Using VASP at the r2SCAN level, we search for the biaxial strain in the (100) plane that brings the mean nearest-neighbour distance of Zr3HfO8 (Pmm2) to 2.0653 Å within 0.0005 Å. The accessible settings are limited to 0, +0.8, +1.6 and +2.4 %.

At 0 %, the initial calculation yields 2.0679 Å. Here the first setting, taken from one end of the range, gave too high a result. Consequently, the search moves to +0.8 %, which gives 2.0652 Å. The result agrees with the target of 2.0653 Å within the tolerance, and the search is complete.